**Dependence of the lattice parameter a of BaCl2 (Pnma) on share of Cl replaced by I**

For BaCl2 (Pnma), we seek the share of Cl replaced by I at which the lattice parameter a comes to 7.90 Å within 0.05 Å, using LDA calculations in the unnamed plane-wave code. Calculations are available only at 0, 12.5, 87.5 and 100 %, so the answer must be chosen from these settings.

In the first run, at 100 %, the value obtained is 8.64 Å. The value from the first run, made at a limiting setting, exceeds the target. The search therefore continues on the only side left, where 87.5 % gives 8.63 Å. A further step in the same direction, to 12.5 %, gives 7.87 Å, the last one having fallen short of the target. This agrees with the target of 7.90 Å within the tolerance, so the search ends after three runs. Interpolation between the runs puts the exact value of 7.90 Å at about 15.5 %.